The aim is to find, among 12 crystals of space group P6/mmm, one with a density of 3.169 g/cm³, within 0.200 g/cm³. Candidates are calculated one by one with PBE in the unnamed plane-wave code. Each candidate's mean atomic mass is known in advance and listed below.

```
candidate  mean atomic mass (u)
Ti3O4                     29.66
GeP5                      37.92
SnSe                      98.84
Se3S2                     60.21
In2BAs3                   77.54
BaNa3                     51.58
Li3Be4P                   10.98
SbS3                      54.48
Hf3Si2F                  101.77
Si5F                      26.57
Ta2Al3                    88.57
TaW2Ge3                  127.75
```

Among crystals of space group P6/mmm, earlier results link a higher mean atomic mass to a higher density in most cases. The search uses this. First calculated is Ti3O4: 3.575 g/cm³. This is too high, so the next candidate has a lower mean atomic mass: Si5F, at 26.57 u. It gives 3.134 g/cm³. That matches the target of 3.169 g/cm³, so this is the crystal sought. The search ends after two runs.